# Search among crystals of four elements by maximum zone-centre phonon frequency without LO shift

Sought is the one among 10 crystals of four elements whose maximum zone-centre phonon frequency without LO shift equals 786.88 cm⁻¹ within 20.00 cm⁻¹. Each candidate is calculated in turn with PBEsol using VASP.

Already available for all candidates is the mean atomic mass, listed here.

<table>
<tr><th>candidate</th><th>structure</th><th>mean atomic mass (u)</th></tr>
<tr><td>Zn2AgBO4</td><td>I-42m</td><td>39.18</td></tr>
<tr><td>ZrTiPb2O6</td><td>Fm-3m</td><td>64.95</td></tr>
<tr><td>BaSrTi2O6</td><td>R3m</td><td>41.67</td></tr>
<tr><td>Y2GaInO6</td><td>R3</td><td>45.83</td></tr>
<tr><td>Li2Cu2TeSe</td><td>P4mm</td><td>57.92</td></tr>
<tr><td>KNa2LiO2</td><td>I4mm</td><td>20.67</td></tr>
<tr><td>KLiHgTe2</td><td>I-4m2</td><td>100.37</td></tr>
<tr><td>AlAgSeS</td><td>I2_12_12_1</td><td>61.47</td></tr>
<tr><td>SrLaGaO4</td><td>I4mm</td><td>51.46</td></tr>
<tr><td>AlGaAu2Se4</td><td>I-4</td><td>100.82</td></tr>
</table>

Since earlier results for crystals of four elements show a lower maximum zone-centre phonon frequency without LO shift mostly where the mean atomic mass is higher, the candidates are chosen with this in mind. A first calculation, for Zn2AgBO4, yields a maximum zone-centre phonon frequency without LO shift of 872.14 cm⁻¹. Since the result is too high, the next candidate has a higher mean atomic mass. Y2GaInO6, with 45.83 u, gives 604.55 cm⁻¹. The last two results, joined by a straight line, point to a mean atomic mass of about 41.30 u. Taking BaSrTi2O6 (41.67 u), the closest remaining, gives 792.73 cm⁻¹. The target of 786.88 cm⁻¹ is met within the tolerance by this crystal, and no further candidates are needed.